**Screening crystals that contain sulfur for a given band gap**

The question is which of 10 crystals that contain sulfur has a band gap within 0.100 eV of 1.422 eV. Calculations with optB88-vdW in SIESTA are made for one candidate after another. The geometries used here come from an earlier relaxation with r2SCAN.

The table below gives the known mean atomic mass for every candidate.

| candidate | structure | mean atomic mass (u) |
|---|---|---|
| ZnS | wurtzite | 48.72 |
| FeS2 | Pnnm | 39.99 |
| CuPtAsS2 | Cmc2_1 | 79.53 |
| MgZn4S5 | R3m | 44.61 |
| CdHg3SeS3 | Amm2 | 111.17 |
| Hg3TeSeS | Imm2 | 140.07 |
| ZnCd5S6 | P3m1 | 68.32 |
| Mg2CdHgSeS3 | Amm2 | 67.10 |
| HfSO | P2_13 | 75.52 |
| Mg3Pb5SeS7 | R3m | 88.27 |

Earlier results for crystals that contain sulfur show that those with a higher mean atomic mass mostly have a smaller band gap. This guides the choice of candidates. ZnCd5S6 is calculated first. The result is 1.208 eV. Since the result is too low, Mg2CdHgSeS3 is chosen next for its lower mean atomic mass of 67.10 u. It yields 1.367 eV. With this result, the target of 1.422 eV is met within the tolerance. The crystal sought has thus been found.